The task is to find, among 14 crystals that contain lanthanum, a crystal whose volume per atom is 18.9 Å³ within 0.7 Å³. I run r2SCAN in VASP 6.6.1 for one candidate after another. Below is the mean atomic mass of all candidates, known before the search.

<table>
<tr><th>candidate</th><th>mean atomic mass (u)</th></tr>
<tr><td>LaGa2Co (Cmcm)</td><td>84</td></tr>
<tr><td>LaScAl2O6 (Fm-3m)</td><td>33</td></tr>
<tr><td>Sr2LaNbO6 (P4/mmm)</td><td>50</td></tr>
<tr><td>LaYH6O6 (P-6)</td><td>24</td></tr>
<tr><td>La3Ir2 (R-3)</td><td>160</td></tr>
<tr><td>NaLaZrHfO6 (I-4)</td><td>53</td></tr>
<tr><td>LaRu2As2 (I4/mmm)</td><td>98</td></tr>
<tr><td>Ba2LaSbO6 (R-3)</td><td>63</td></tr>
<tr><td>La2O3 (R-3c)</td><td>65</td></tr>
<tr><td>LaAgO3 (R-3c)</td><td>59</td></tr>
<tr><td>LaAuPb (P6_3mc)</td><td>181</td></tr>
<tr><td>LaNbO3 (cubic perovskite)</td><td>56</td></tr>
<tr><td>LaAl2GaSb4 (Cm)</td><td>94</td></tr>
<tr><td>La4PdO8 (Cmmm)</td><td>61</td></tr>
</table>

Earlier results for crystals that contain lanthanum show that those with a higher mean atomic mass mostly have a larger volume per atom. I use this to choose the next candidate. The first candidate is LaAuPb, and its volume per atom comes out as 27.3 Å³. This is too high, so I take a crystal with a lower mean atomic mass next: LaRu2As2, whose mean atomic mass is 98 u. It gives 19.1 Å³. This is the crystal I was looking for, so the search ends after two runs.